**Which biaxial strain in the (0001) plane gives the target density in SiC (R3m)**

Aim: find the biaxial strain in the (0001) plane at which SiC (R3m) has a density of 3.282 g/cm³, within 0.008 g/cm³. Method: Vashishta, run in LAMMPS. The available settings are -1.2, 0, +1.2 and +2.4 %, and no others.

The first run, at +1.2 %, gives 3.179 g/cm³.

So far the result is too low. It is known that stretching a crystal usually lowers its density. The search therefore moves to 0 %, which gives 3.230 g/cm³.

The last two runs, joined by a straight line, point to about −1.2 %. The run is made at −1.2 %, the nearest setting, and gives 3.283 g/cm³.

This is close enough, and the search ends.